For Pt (fcc), the share of Pt replaced by Pd is varied until the calculated volume per atom equals 15.387 Å³ within 0.020 Å³. All runs use PBE in VASP 6.6.1. Only the following settings can be evaluated: 0, 25, 50, 75 and 100 %.

An initial run is made at 0 % and gives 15.617 Å³. The first run used the setting at one end of the available range, and its result was too high. Only settings on one side therefore remain, and the next run uses 50 %. It gives 15.392 Å³. The search ends at 50 %, where the value is 15.392 Å³, within the tolerance of the target.